Which of 15 crystals that contain lead had a minimum direct gap of 3.078 eV, within 0.100 eV? We calculated one candidate after another with PBE in FLEUR. All structures had first been relaxed with PBEsol.

The known mean atomic mass of all candidates is given below.

| candidate | mean atomic mass (u) |
|---|---|
| GePbO4 (Pmn2_1) | 57.3 |
| CdPb3S4 (R-3m) | 107.8 |
| Na2SnPbI6 (P4/mmm) | 113.3 |
| BaPbF6 (R-3m) | 57.3 |
| TiSnPb2O6 (Fm-3m) | 67.7 |
| HfAl2PbO6 (P4/mmm) | 53.6 |
| CsPbIBr2 (P4/mmm) | 125.4 |
| LaNbPb2O6 (Fm-3m) | 74.2 |
| CaMoPb2O6 (Fm-3m) | 64.6 |
| CaPbO2 (P-6m2) | 69.8 |
| Pb3Se2S (Immm) | 135.3 |
| HgPb3Te4 (R3m) | 166.6 |
| Ca2HfPbO6 (I4/m) | 56.2 |
| PbF2 (fluorite) | 81.7 |
| HfTiPb2O6 (Fm-3m) | 73.7 |

We relied on a trend seen earlier for crystals that contain lead, where those with a higher mean atomic mass mostly had a smaller minimum direct gap. The search began with CsPbIBr2, at 1.336 eV. This was too low, so the next candidate had a lower mean atomic mass: LaNbPb2O6, at 74.2 u. It gave 1.663 eV. The result was below the target, so HfAl2PbO6 came next, at a lower mean atomic mass of 53.6 u. It gave 3.081 eV. With this result the crystal was identified, and the search was complete.